My question here is which of 15 crystals that contain lithium reaches a minimum direct gap of 3.8 eV, with a tolerance of 0.3 eV. I answered it by calculating candidates one after another with PBEsol in Quantum ESPRESSO.

I list here the mean atomic mass of the candidates, a quantity already available for all of them.

| candidate | mean atomic mass (u) |
|---|---|
| Li2ZrSeO6 (R3) | 28 |
| Ba2LiReO6 (Fm-3m) | 56 |
| Li2Ta3NbAg2O12 (R3) | 53 |
| Li2CrO4 (Cmcm) | 19 |
| Li2La2Ti3O10 (I4/mmm) | 35 |
| LiAlO2 (P6_3/mmc) | 16 |
| Li2BeSiO4 (Pc) | 14 |
| LiSiBO4 (I-4) | 16 |
| NaLi2F3 (P2/m) | 16 |
| Sr2LiReO6 (I4/m) | 46 |
| KLiTaNbSe6 (R3) | 79 |
| Cs2LiInCl6 (R-3m) | 60 |
| LiNb2HO6 (R3) | 29 |
| LiLaW2Se8 (I-4) | 95 |
| LiNbAlBiO6 (Pm) | 43 |

To choose among the candidates, I rely on a trend seen in earlier results for crystals that contain lithium: where the mean atomic mass is higher, the minimum direct gap is mostly smaller. The first candidate is Sr2LiReO6, with a minimum direct gap of 2.0 eV. Too low. The next choice is therefore Li2ZrSeO6, with a lower mean atomic mass of 28 u. Its result is 2.6 eV. Since the value falls short of the target, the next candidate should have a lower mean atomic mass. I chose Li2BeSiO4 (14 u) and obtained 6.3 eV. From the last two results, a linear estimate gives a mean atomic mass of about 23 u for the target. The candidate left with the closest mean atomic mass is Li2CrO4 (19 u), and it gives 2.5 eV. The result is below the target. Moving to a lower mean atomic mass, I took LiAlO2, at 16 u, which gives 3.9 eV. This is the crystal I was looking for, so the search ends here, after five runs.